**Band gap of LiAgGeS3 (P2_1) as a function of biaxial strain in the (001) plane**

We look for the biaxial strain in the (001) plane at which LiAgGeS3 (P2_1) has a band gap of 2.662 eV. A deviation of up to 0.020 eV is accepted. Each run is a GLLB-SC calculation with GPAW. We did not relax the structures again here. They had already been relaxed with PBE. Runs are only possible at -1, 0, +1 and +2 %.

At 0 %, the first calculation gives 2.906 eV. We are above the target. With one point the direction is unclear, so the next run is at +2 %. It yields 2.665 eV. This matches 2.662 eV within the tolerance. No further runs are needed.